Finding the biaxial strain in the (100) plane that gives LaNbSi2O8 (I-4m2) the required band gap

We want the biaxial strain in the (100) plane at which LaNbSi2O8 (I-4m2) has a band gap of 2.13 eV, to within 0.02 eV. The runs below use PBE in SIESTA. The structures used here were first relaxed with PBEsol. The tabulated values were then calculated on those fixed structures. For this question, the choice is limited to 0, +0.8, +1.6 and +2.4 %, since those are the only settings at which runs are possible.

Starting at 0 %, we obtain 2.34 eV.
Starting from an extreme setting, the first result was too high. Settings on that side are exhausted by definition, so we move inward to +1.6 %. The result there is 2.12 eV.
This is acceptably close to the target of 2.13 eV, so the search is complete.
Exactly 2.13 eV corresponds, by interpolation between the runs, to about +1.527 %.